The aim here is to find the share of P replaced by As at which Al3In2P5 (Imm2) attains a mean nearest-neighbour distance of 2.3919 Å, to within 0.0040 Å. The answer comes from calculations with PBEsol, run in the unnamed code. Within this study, a crystal can be computed at 0, 40, 60, 80 and 100 % only.

The first run, at 60 %, gives 2.4395 Å.

Too high, then, though one run cannot tell which way to adjust. A second run at 40 % produces 2.4200 Å.

A straight line through the previous two results meets the target at approximately 11 %. Running at the nearest available setting, 0 %, gives 2.3946 Å.

The value is acceptably close to 2.3919 Å, and no further runs are required.